We searched 8 films with (101) faces that contain gold for a surface energy of 2.79 J/m² (within 0.08 J/m²). The surface energy of each candidate was computed in turn with PBEsol in the unnamed plane-wave code.

Earlier calculations give the mean nearest-neighbour distance for every candidate, as summarised in the following table.

| candidate | crystal structure | film | mean nearest-neighbour distance (Å) |
|---|---|---|---|
| RbIn2Au4(101) | I4/mcm | 15.1 Å | 2.83 |
| Nb8Au(101) | I4/mmm | 6.4 Å | 2.67 |
| Tl2Au(101) | I4/mcm | 8.9 Å | 2.88 |
| TiAu4(101) | I4/m | 6.7 Å | 2.70 |
| AgAu(101) | P4/mmm | 7.0 Å | 2.85 |
| Sc3AuRu2(101) | P4/mmm | 12.3 Å | 2.66 |
| V8Au(101) | I4/mmm | 5.8 Å | 2.41 |
| Zr4AgAu(101) | P4/mmm | 12.5 Å | 2.94 |

Earlier results for films with (101) faces that contain gold show that those with a larger mean nearest-neighbour distance mostly have a lower surface energy, and we use this to guide the choice among them.

For TiAu4(101), the first candidate, we obtain 1.73 J/m². Being below the target, this calls for a candidate with a smaller mean nearest-neighbour distance. V8Au(101), at 2.41 Å, gives 2.80 J/m². This is within the tolerance of the target value, so this crystal is the one we were looking for, found after two runs.